The search concerns 11 crystals that contain carbon, of which one with an elastic constant C11 of 363 GPa (within 10 GPa) is wanted. Each elastic constant C11 is calculated separately with GFN1-xTB in tblite.

The candidates are listed below together with their mean nearest-neighbour distance, taken from earlier calculations.

| candidate | structure | mean nearest-neighbour distance (Å) |
|---|---|---|
| Si5CN8 | R-3m | 1.818 |
| Si5Ge2SnC4 | P3m1 | 2.008 |
| GeSnC14 | P-42m | 1.656 |
| HfTi6C7 | R-3m | 2.140 |
| Ge5Sn2C | R3m | 2.351 |
| Ge4C | I-4m2 | 2.300 |
| TaSi3Ge3C | P3m1 | 2.238 |
| HfTi3CN3 | P4mm | 2.057 |
| ZrSi3C4 | P3m1 | 1.963 |
| HfSi3C4 | P3m1 | 1.955 |
| V2C | Fd-3m | 2.053 |

It is known from earlier results for crystals that contain carbon that the elastic constant C11 is mostly lower when the mean nearest-neighbour distance is larger. The search is directed accordingly.

1. For Si5Ge2SnC4, taken first, the elastic constant C11 is found to be 210 GPa.
2. The result falls short of the target, and a candidate with a smaller mean nearest-neighbour distance is therefore chosen, namely Si5CN8 (1.818 Å). It yields 417 GPa.
3. As the value is too high, HfSi3C4 is calculated next, its mean nearest-neighbour distance being larger at 1.955 Å. The result is 314 GPa.

From the results so far and the rule that guided the search, the wanted crystal is expected to have a mean nearest-neighbour distance between 1.818 Å and 1.955 Å. No untried candidate falls in this range, so the search is ended here. The closest result was obtained for HfSi3C4, with 314 GPa.